## Matching a chosen longitudinal speed of sound within a set of crystals that contain zirconium

The question here is which of 11 crystals that contain zirconium has a longitudinal speed of sound of 8.9 km/s, within 0.2 km/s. We calculate the longitudinal speed of sound one candidate at a time, with PET-OMat-S in UPET.

The following table gives the mean atomic mass of each candidate, known before the search starts.

| candidate | mean atomic mass (u) |
|---|---|
| Zr2HfO6 (C2) | 50.8 |
| Zr2HfVN4 (C2/m) | 58.5 |
| Zr2Hf2C3N (R-3m) | 73.7 |
| Sc2ZrN3 (P-3m1) | 37.2 |
| ZrFe2PbO6 (R3) | 50.6 |
| Zr2Hf3C4N (Cm) | 78.0 |
| ZrHf3 (P-6m2) | 156.7 |
| Zr4Si3Ge (P2/m) | 65.2 |
| ZrO2 (fluorite) | 41.1 |
| ZrVCo4Si4 (C2/m) | 49.0 |
| ZrHfTi4V2Si8 (Cmmm) | 49.2 |

The search draws on a trend seen in earlier results for crystals that contain zirconium: a higher mean atomic mass mostly comes with a lower longitudinal speed of sound. The first candidate is Zr2Hf2C3N, and its longitudinal speed of sound comes out at 6.8 km/s. Since we fell short, the next choice is Sc2ZrN3, with a lower mean atomic mass of 37.2 u. Its result is 8.9 km/s. The result of 8.9 km/s for Sc2ZrN3 is within tolerance, and the search ends here after two runs.